For Na5PF2 (P4/mmm), which pressure gives a lattice parameter c of 7.7550 Å? Within 0.0600 Å is close enough. Calculations with PBE+D3(BJ) in VASP 6.6.1 will tell. We can only run the calculations at 0, 3, 6, 9 and 12 GPa.

Run one, at 6 GPa, returns 6.9121 Å.

So far the value is too low. Since pressure usually shortens the lattice parameters, the search moves to 0 GPa. The result is 7.7517 Å.

That lies within the tolerance. The search is complete after two runs.